At which pressure does the effective hole mass of SiS2 (Ibam) come to 1.13 mₑ, within 0.03 mₑ? We answer this with LDA calculations in Quantum ESPRESSO. The crystal structures stem from an earlier PBE+D3(BJ) relaxation. Runs are available at 0, 2, 4 and 8 GPa and at no other setting.

A first calculation at 0 GPa gives 1.45 mₑ. The opening run at the edge of the range returns a value above the target. That leaves settings on one side only, and 4 GPa comes next, with a result of 0.97 mₑ.

From the last two runs, a linear estimate puts the target at about 2.7 GPa. The run at 2 GPa, the nearest available setting, returns 1.13 mₑ. This is within the tolerance, so the search ends.

The table below lists every run described above, in the order we carry them out.

```
pressure (GPa)	hole mass (mₑ)
0	1.45
4	0.97
2	1.13
```